## Control of strain normal to the plane in Hf5GeN8 (I-4) by biaxial strain in the (001) plane

The task is to find the biaxial strain in the (001) plane at which Hf5GeN8 (I-4) has a strain normal to the plane of 16.10 %, to within 0.80 %. Calculations with PBE, run in VASP 6.6.1, are used for this. Only the settings -2, -1, +1 and +2 % can be computed.

Starting at +2 %, the calculation gives -0.80 %.

Result so far: too low. Physical basis for the next step: a crystal that is stretched in a plane usually gets thinner across it. Next setting: +1 %, giving -0.43 %.

The last step went in the right direction but not far enough. The next run is at -1 %, further on, and gives 0.46 %.

Continuing in the same direction, the next run is at -2 %, giving 16.04 %.

Since this value is within the tolerance, no further run is needed. In total, the search took four runs.